**Locating a wanted formation energy among crystals of space group F-43m**

This entry identifies which of 11 crystals of space group F-43m has a formation energy of 0.406 eV/atom, within 0.100 eV/atom. It calculates the formation energy for one candidate at a time with PBEsol in VASP 6.6.1. For each candidate, the mean nearest-neighbour distance is already known from earlier calculations:

```
candidate   mean nearest-neighbour distance (Å)
CsRbSnCl6                                 2.708
LaScAl4                                   2.925
AlNiRhRu                                  2.540
CaCr4CoO8                                 1.983
Cr4FeCuS8                                 2.257
HfSi5N8                                   1.859
BaCaHfSnO6                                2.216
Si5CN8                                    1.724
BaMgAgN                                   3.000
CaZrHfPbO6                                2.216
BaSrNiSbO6                                2.127
```

Among crystals of space group F-43m, a larger mean nearest-neighbour distance mostly goes with a higher formation energy, according to earlier results. The search uses this to choose candidates. The search starts with LaScAl4, whose formation energy comes out at -0.443 eV/atom. Too low. A candidate with a larger mean nearest-neighbour distance follows, namely BaMgAgN at 3.000 Å, and yields 0.401 eV/atom. This crystal meets the target of 0.406 eV/atom, so no further candidate follows.